Strain along [001] under uniaxial stress needed for a target mean nearest-neighbour distance of HfTiSi4 (F222)

This search varies the strain along [001] under uniaxial stress for HfTiSi4 (F222). The target mean nearest-neighbour distance is 2.6099 Å, within 0.0030 Å. Each run is a calculation with PBE in VASP. Only the settings -1, 0, +1 and +2 % can be computed.

The first run, at 0 %, gives 2.5942 Å. Result so far: too low. From physics, stretching a crystal usually moves its atoms apart. The search therefore continues with +2 %, which gives 2.6277 Å. A straight line through the last two runs reaches the target at about +0.9 %. The nearest available setting is +1 %. It gives 2.6109 Å. The result is close enough to the target. No further run is needed.